At which biaxial strain in the (001) plane does In2Cd3GeO8 (Cm) reach a band gap of 0.454 eV, within 0.007 eV? This is determined by calculations with PBE+D3 in SIESTA 5.4.2. Crystal structures were relaxed with PBEsol before these calculations. Calculations are available only at -1.5, -1, -0.5 and 0 %.

Starting value: 0.364 eV at 0 %. Result of the first run, at an extreme setting: too low. Settings on one side are therefore excluded, and -0.5 % is run next. It gives 0.402 eV. From the last two points, a straight line predicts the target at about -1.18 %. Running at -1 %, the nearest available value, gives 0.438 eV. The value moved toward the target but did not reach it, so -1.5 % is tried next. It gives 0.472 eV. The target 0.454 eV is bracketed but not met. The results for -1.5 % and -1 %, two neighbouring settings, both miss the tolerance. -1 % is the closer of the two, with 0.438 eV. A linear fit through both results meets 0.454 eV at about -1.24 %.